This search aimed to find, among 12 crystals that contain ruthenium, one whose density came within 0.4 g/cm³ of 10.4 g/cm³. Each candidate was calculated in turn with TM using VASP 6.6.1.

The mean atomic mass of each candidate was already known and is listed in the following table.

```
candidate                  mean atomic mass (u)
Al2Ru (Fddd)                              51.68
AlRu (CsCl type)                          64.03
Sr2TiRuO6 (Fm-3m)                         42.02
AlGaRu (Fdd2)                             65.92
TaRuPb2O6 (P4/mmm)                        79.24
GaRu (CsCl type)                          85.40
IrRu (C2/m)                              146.64
SrRuO3 (cubic perovskite)                 47.34
Pd3Ru (Cu3Au type)                       105.08
Al5Ru (I4/mcm)                            39.33
TaRu3 (Cu3Au type)                       121.04
K2ZrRuO6 (Fm-3m)                          36.65
```

Previous results for crystals that contain ruthenium indicated that the mean atomic mass and the density mostly rose together, with a higher mean atomic mass usually meaning a higher density. This informed the selection.

1. The first candidate was Sr2TiRuO6, whose density came out as 5.8 g/cm³.
2. Since the result was too low, the next candidate was chosen with a higher mean atomic mass. This was TaRuPb2O6 (79.24 u), which gave 10.1 g/cm³.

This crystal therefore matched the target of 10.4 g/cm³, and the search was complete after two runs.